### Tuning the density of HfTiN (Pmn2_1) through the strain along [010] under uniaxial stress

The question addressed by these MACE-MPA-0 calculations in MACE is at which strain along [010] under uniaxial stress the density of HfTiN (Pmn2_1) equals 9.470 g/cm³, within a tolerance of 0.006 g/cm³. Only the settings 0, +1.2, +2.4 and +3.6 % were available for the runs.

We start at 0 %, where the calculation yields 9.542 g/cm³.

At this point the result is too high. It is known that stretching a crystal usually lowers its density. This points the search toward +2.4 %, where the value is 9.473 g/cm³. That value is close enough to the target of 9.470 g/cm³, and no further runs are needed.